Finding the volume per atom that gives KF (CsCl type) a chosen pressure

I tried to determine the volume per atom at which KF (CsCl type) reaches a pressure of −2.7 GPa, allowing a deviation of 0.4 GPa. All runs were done with r2SCAN in VASP 6.6.1. I could only run the calculations at 15.098, 15.58, 16.062, 16.543, 17.306, 18.661 and 19.109 Å³.

My first run, at 16.062 Å³, gave 0.0 GPa. The value so far was too high. Since a smaller volume means a higher pressure, I moved to 18.661 Å³, which gave −4.5 GPa. I drew a straight line through my last two results, which crosses the target near 17.62 Å³. The nearest setting available was 17.306 Å³, giving −2.7 GPa. The result is within the tolerance, which ended the search after three runs.